## Finding the biaxial strain in the (110) plane that gives ZnIn4CdO8 (F-43m) a set band gap

At which biaxial strain in the (110) plane does the band gap of ZnIn4CdO8 (F-43m) come to 1.03 eV, within 0.01 eV? We find out with PBEsol in Quantum ESPRESSO 7.5. Only a fixed set of settings is available: -1, 0, +1 and +2 %.

Run one uses 0 % and yields 1.11 eV. The result lies too high. A single run cannot show the trend. We test +2 % and get 0.94 eV. The last two runs give a linear estimate of about +0.9 %. We choose +1 %, the closest setting, and find 1.03 eV. This lies within the tolerance of the target, so the search ends.